The biaxial strain in the (0001) plane at which Ge3Sn3N8 (P-6) has a density of 5.36 g/cm³ (tolerance 0.01 g/cm³) is determined from a series of PBE calculations with VASP 6.6.1. Calculations are available only at 0, +1, +2 and +3 %.

The first run, at 0 %, gives 5.54 g/cm³. It is known that stretching a crystal usually lowers its density. As the value so far is too high, the search continued with +1 %. The result was 5.45 g/cm³.

By a linear estimate from the two latest runs, the target lies at about +2.0 %. The run is made at +2 %, the nearest possible setting, and gives 5.36 g/cm³. This meets the target within the tolerance. No further runs were made.